Finding the pressure that gives Rb2AgPO4 (P2_1/m) a chosen density

The goal is to find the pressure that gives Rb2AgPO4 (P2_1/m) a density of 5.146 g/cm³, within 0.030 g/cm³. Calculations with PET-MAD-S 1.6 in UPET 0.3.1 are used for this. We were limited to runs at 0, 3, 6 and 9 GPa.

The first run, at 0 GPa, gives 4.670 g/cm³.

So far the result is too low. Since pressure raises the density, the next setting should be 6 GPa. The run with 6 GPa gives 5.160 g/cm³.

This result is within the tolerance of the target. The search ends here.

Between the runs, an interpolation puts exactly 5.146 g/cm³ at about 5.83 GPa.